### Identifying a crystal with a specified transverse speed of sound among crystals that contain titanium

We looked for a transverse speed of sound of 3.132 km/s, within 0.100 km/s, among 9 crystals that contain titanium. One candidate at a time was calculated with PET-OMAD-S in UPET. The candidates and their known mean atomic mass are listed below.

| candidate | structure | mean atomic mass (u) |
|---|---|---|
| Ti2VCN2 | P3m1 | 31 |
| TiTa2Al9 | C2/m | 54 |
| Ti7TaSi8 | Pmmm | 46 |
| TiAl4 | I4/mmm | 31 |
| CdTiO3 | R-3 | 42 |
| Ti2NbRu3 | P4/mmm | 82 |
| Ti4W5 | P-3m1 | 123 |
| TiSi3C4 | Amm2 | 23 |
| TiMo3N4 | P-6m2 | 49 |

Among crystals that contain titanium, a higher mean atomic mass mostly goes with a lower transverse speed of sound, according to earlier results. We use this to guide the search.

For the first candidate, TiTa2Al9, the transverse speed of sound came out as 3.848 km/s. With the result above the target, we turned to Ti2NbRu3, whose mean atomic mass of 82 u is higher. It yielded 3.043 km/s. The target was reached with Ti2NbRu3, at 3.043 km/s.